Calculations with PET-OMat-S in UPET are used to determine the biaxial strain in the (11-20) plane at which Re (hcp) has a density of 20.54 g/cm³, within 0.04 g/cm³. Because the runs were restricted to 0, +1, +2 and +3 %, intermediate settings are not considered here.

The first run, at +3 %, gives 19.84 g/cm³.
Given that stretching a crystal usually lowers its density, and that the present value is too low, the setting +1 % follows. Its result is 20.33 g/cm³.
From a straight line through the latest two points, the target is expected at about +0.1 %. The next run therefore uses 0 %, the closest available setting, and yields 20.56 g/cm³.
This lies within the tolerance, and the search ends.